At which biaxial strain in the (001) plane does the band gap of Na2CoSnO4 (C2/m) come to 1.324 eV? We accept results within 0.010 eV. The calculations use r2SCAN+rVV10 in the unnamed plane-wave code. The structures used here come from an earlier relaxation with r2SCAN. The runs are limited to -2, -1, 0, +1 and +2 %.

We begin with a run at 0 %. It gives 1.272 eV. That is too low. To find out which way to go, we make a second run at +1 %. The result is 1.206 eV. A straight line through the last two runs reaches the target at about −0.8 %. The nearest setting we can use is −1 %. It gives 1.329 eV. So the target of 1.324 eV is met within the tolerance. It took three runs.